The question is which of 13 crystals of space group Cm has a maximum zone-centre phonon frequency without LO shift of 403.1 cm⁻¹, within 10.0 cm⁻¹. The maximum zone-centre phonon frequency without LO shift is calculated for one candidate at a time, with PBE in CP2K.

We already have the bulk modulus of each candidate from earlier calculations. The values are as follows.

```
candidate,bulk modulus (GPa)
Al3SbAsP,64
SiSnPb,39
AlIn5P2N4,94
Si5GeSn2,64
CuAgGeTe3,43
CuAgGeS3,60
Cs2Sn4Br5Cl5,7
AlGaIn2Sb4,39
Ge5Pb3,40
SiGe,74
SiGe3Pb2,44
Si4Ge5Sn,66
Ga3In2As2P3,62
```

Earlier results for crystals of space group Cm help here. In them, bulk modulus and maximum zone-centre phonon frequency without LO shift mostly increase together. The choice of candidate follows from this.

The search begins with AlGaIn2Sb4, which gives 291.6 cm⁻¹.

Since the result is too low, the next candidate has a higher bulk modulus. It is CuAgGeS3, whose bulk modulus is 60 GPa. The calculation gives 366.6 cm⁻¹.

The value is too low. We therefore choose a crystal with a higher bulk modulus. That crystal is Al3SbAsP, with 64 GPa. It gives 404.5 cm⁻¹.

The value meets the target of 403.1 cm⁻¹. The search ends with this crystal.